The target is a band gap of 0.5 eV, within 0.1 eV. There are 13 films that contain cadmium to choose from. Candidates are calculated one by one, using PBEsol in the unnamed plane-wave code. The mean nearest-neighbour distance of every candidate is known from earlier calculations. Here they are.

```
candidate         crystal structure                    film  mean nearest-neighbour distance (Å)
Cd2TeSe(110)                      –  9 Å, Se at the surface                                2.656
Zn2CdHg2Te5(010)               Imm2                   8.9 Å                                2.679
MgZnCd2S4(11-20)               P3m1                  10.0 Å                                2.389
Mg2CdSeS2(100)               Cmc2_1                  18.5 Å                                2.452
InCdAgSe3(010)                   Cm                   8.5 Å                                2.562
HfCd(110)                         –  9 Å, Cd at the surface                                2.966
CdHgTeSe(11-20)                 R3m                   6.7 Å                                2.645
Mg3Cd2O5(010)                  Immm                   6.7 Å                                2.151
CdPbSeS(11-20)                  R3m                   4.2 Å                                2.568
MgCdO2(10-10)                  R-3m                   3.6 Å                                2.081
ThLa2Cd6(11-20)                   –  8 Å, La at the surface                                3.026
BaCd2As2(10-11)               P-3m1                  13.9 Å                                2.779
CdCN2(11-20)                   R-3m                   5.3 Å                                1.470
```

Earlier results cover films that contain cadmium. In them, the band gap is mostly smaller where the mean nearest-neighbour distance is larger. This helps decide which candidate to try.

First comes InCdAgSe3(010). Its result is 1.1 eV. Too high. The next candidate needs a larger mean nearest-neighbour distance. That is HfCd(110), at 2.966 Å. Its result is 0.0 eV. The last two results define a straight line. That line meets the target at a mean nearest-neighbour distance near 2.782 Å. So BaCd2As2(10-11) is next, at 2.779 Å. It yields 0.4 eV. The search ends here. This crystal is the one sought.